# Tuning the mean nearest-neighbour distance of V2C (CdI2 type) by biaxial strain in the (0001) plane

At which biaxial strain in the (0001) plane the mean nearest-neighbour distance of V2C (CdI2 type) reaches 2.0659 Å, within 0.0009 Å, is determined below by a series of GFN1-xTB calculations in tblite 0.8.0. The available runs are restricted to the settings 0, +0.75, +1.5 and +2.25 %.

The search starts at +1.5 %, where the result is 2.0726 Å. It is known that stretching a crystal usually moves its atoms apart. With the present value too high, the appropriate next setting is 0 %, and it gives 2.0603 Å. The last two results, joined by a straight line, reach the target at roughly +0.68 %. At +0.75 %, the nearest available setting, the result is 2.0663 Å. This lies within the tolerance, and the search is complete after three runs.